Target: a shear modulus of 25 GPa, within 1 GPa, among 12 crystals that contain sulfur. Each candidate is calculated separately with SevenNet-l3i5 in SevenNet. The table lists the volume per atom of each candidate, known from previous calculations.

| candidate | volume per atom (Å³) |
|---|---|
| Si2Te3S (C2) | 32.764 |
| MgZnCdS3 (Cmc2_1) | 23.111 |
| Mg4Te2SeS (P4/mmm) | 23.223 |
| Ca2ZnCdS4 (P4/mmm) | 21.354 |
| Zn2Hg2SeS3 (P3m1) | 24.366 |
| Zn5Cd2SeS6 (R3m) | 22.270 |
| Hg2SeS (P6_3mc) | 28.973 |
| CdSnSeS (R3m) | 24.312 |
| Hg4SeS3 (C2/m) | 22.453 |
| CaCdS2O8 (Amm2) | 13.027 |
| Mg3Zn2Se2S3 (R3m) | 23.388 |
| FeRuS4 (P2/m) | 14.477 |

For crystals that contain sulfur, previous results show the shear modulus is mostly lower where the volume per atom is larger. We use this to pick the next candidate.

The first run is for Ca2ZnCdS4: 32 GPa.

The result is above the target, so the next candidate should have a larger volume per atom. CdSnSeS has 24.312 Å³ and comes out at 18 GPa.

A straight line through the last two results puts the target at a volume per atom of about 22.833 Å³. Among the remaining candidates, MgZnCdS3 comes nearest, at 23.111 Å³. It gives 20 GPa.

Too low. Going to a smaller volume per atom, I picked Zn5Cd2SeS6 (22.270 Å³), which gives 22 GPa.

Nothing found after four runs. The goal was 25 GPa, and the results point to a volume per atom somewhere between 21.354 Å³ and 22.270 Å³. No candidate left to try sits in that range. The nearest value came from Zn5Cd2SeS6, with 22 GPa.